Here we search for the strain along [100] under uniaxial stress that gives BiSeBr (Pnma) a transverse strain of -0.49 %, within 0.08 %, using PET-OMat-S+D3(BJ) in UPET 0.3.1. Only the settings -1.6, -0.8, +0.8 and +1.6 % are available for runs.

We start at -1.6 % and get 0.92 %. The current value is too high. Since a crystal that is stretched in one direction usually shrinks across it, we choose -0.8 %, and the result is 0.28 %.

A linear estimate from the last two runs points to about +0.16 %, so we run at +0.8 %, the closest setting, and get -0.44 %. The result is within the tolerance, so no more runs are needed. The search took three runs.